In this exercise, the pressure is varied until the band gap of K2AgSbCl6 (Fm-3m) equals 1.01 eV within 0.01 eV. The values are calculated with PBEsol using VASP 6.6.1. The admissible settings for a run are 0, 1, 2 and 4 GPa. No other values can be treated.

The calculation at 4 GPa, our starting point, gives 0.85 eV.
The first run was placed at one end of the range of settings, and its result came out too low. Only settings on one side are left to try, so the search moves to 2 GPa, which gives 0.95 eV.
From a linear estimate based on the last two runs, the target should be reached at about 0.8 GPa. The run at 1 GPa, the nearest possible setting, gives 1.01 eV.
This agrees with the target within the tolerance, and the search concludes.